The aim of this part of the work was to locate the share of Sn replaced by Ge for which the film height of Sn3SeS5 (single layer) equals 2.993 Å within a tolerance of 0.008 Å. The calculations were carried out with PBE in GPAW 26.7.0. Since runs are possible only at 0, 33.3, 66.7 and 100 %, the answer is restricted to these values.

The search started from 33.3 %, which gives a value of 3.050 Å.

The result lies above the target. Because one run alone does not indicate the direction of change, we carried out a second calculation at 0 %, which yields 3.105 Å.

The straight line defined by the last two results crosses the target at approximately 68 %, so the next run was made at 66.7 %, the nearest available setting. It yields 2.993 Å.

This is close enough to the target of 2.993 Å to fall within the tolerance, which ended the search.